A search over crystals that contain aluminium for a given density

The task is to pick out, from 15 crystals that contain aluminium, a crystal whose density is 7.42 g/cm³ within 0.10 g/cm³. Each candidate is calculated in turn with r2SCAN, using VASP.

Below, each candidate is listed with its mean atomic mass, which was known beforehand.

```
candidate,structure,mean atomic mass (u)
Zr2AlB6,R-3m,30.48
YAlGa2N4,I-4m2,38.92
AlNiAgPt,Pmmm,97.16
Al3Pt,R-3m,69.01
LaScAl2O6,P-3m1,33.38
Al2Pb,antifluorite,87.05
Al5Cd3,P2/m,59.02
AlInAg2Se4,P2_1,84.18
ZnAl2SnN4,Pm,36.76
ZrHfTiAlN,Pmma,71.71
AlIn2P3,Imm2,58.26
MnAlCo2,Pm-3m,49.95
Ti3Al,Cu3Au type,42.65
Al2GaAsP2,P3m1,43.43
Al2GaSb2P,Imm2,66.36
```

The choice was guided by earlier results for crystals that contain aluminium, where those with a higher mean atomic mass mostly had a higher density.

Starting with YAlGa2N4, the result was 5.99 g/cm³. Since the result is below the target, I moved to a higher mean atomic mass and took MnAlCo2 (49.95 u), which gave 7.20 g/cm³. A straight line through the last two results puts the target at a mean atomic mass of about 51.96 u. Of the candidates left, AlIn2P3 comes nearest, at 58.26 u, and it gave 4.07 g/cm³. Against the rule of thumb, AlIn2P3 took the result further from the target. So the mean atomic mass is only part of the picture, and the search continues. Since the result is below the target, I moved to a higher mean atomic mass and took AlNiAgPt (97.16 u), which gave 11.54 g/cm³. Drawing a straight line through the last two results, the target should lie near a mean atomic mass of 75.71 u. The closest remaining candidate is ZrHfTiAlN (71.71 u), which gave 7.45 g/cm³. That matches the target of 7.42 g/cm³ within the tolerance, so this is the crystal I was looking for. It took five runs to find it.